**Finding a crystal with a wanted mean nearest-neighbour distance among crystals that contain palladium**

In this example, the question is which of 12 crystals that contain palladium has a mean nearest-neighbour distance of 2.81 Å, within 0.03 Å. We calculate the mean nearest-neighbour distance for one candidate at a time, using PBEsol in the unnamed plane-wave code. As a starting point, the known mean atomic mass of every candidate is listed in the table below.

| candidate | structure | mean atomic mass (u) |
|---|---|---|
| Ni2PdPtSi3Ge | Pm | 72.0 |
| Ni8Pd3Pt | C2/m | 82.0 |
| Fe2CoPd2 | I4mm | 76.7 |
| InAuPd | half-Heusler | 139.4 |
| Pd2Pt | Cmcm | 136.0 |
| Fe6PdPt | P4/mmm | 79.6 |
| AgPd | P4/nmm | 107.1 |
| CoPdSi | Amm2 | 64.5 |
| Au2PdPt | P-6m2 | 173.9 |
| NiPdB | P4/nbm | 58.6 |
| MgPd4O8 | R-3m | 44.5 |
| AuPdSn2 | P-3m1 | 135.2 |

Since earlier results for crystals that contain palladium show that a higher mean atomic mass mostly comes with a larger mean nearest-neighbour distance, the mean atomic mass gives us a hint about where to look. First on the list is Ni2PdPtSi3Ge, which gives a mean nearest-neighbour distance of 2.33 Å. Because the result is too low, we choose InAuPd, whose mean atomic mass of 139.4 u is higher. Its result is 2.71 Å. This is too low, so a crystal with a higher mean atomic mass is taken next: Au2PdPt, with 173.9 u. It gives 2.79 Å. This is the crystal we were looking for, so the search is finished.